Candidates from a set of 10 crystals that contain cadmium are calculated in turn, with PBE+D4 in CP2K, until one has a maximum zone-centre phonon frequency without LO shift within 10.0 cm⁻¹ of 295.0 cm⁻¹.

Known values of mean atomic mass for the candidates are listed below.

```
candidate           mean atomic mass (u)
CdHgTeS (Pmm2)                     118.2
CaCdCl4 (P2/m)                      49.0
ZnCdO2 (R3m)                        52.4
Li2CdSiSe4 (I-4)                    58.8
CdS (wurtzite)                      72.2
Zn3CdS4 (Amm2)                      54.6
CdSe (zinc blende)                  95.7
CdTe (wurtzite)                    120.0
CdSe (wurtzite)                     95.7
Zn3CdO4 (Amm2)                      46.6
```

For crystals that contain cadmium, earlier results indicate that the maximum zone-centre phonon frequency without LO shift is mostly lower where the mean atomic mass is higher. This serves as a guide. The calculation for CdSe (wurtzite), the first candidate, yields 185.5 cm⁻¹. This is too low, so a crystal with a lower mean atomic mass is next: CdS, with 72.2 u. It gives 295.1 cm⁻¹. The search is complete. This crystal is the one that was looked for.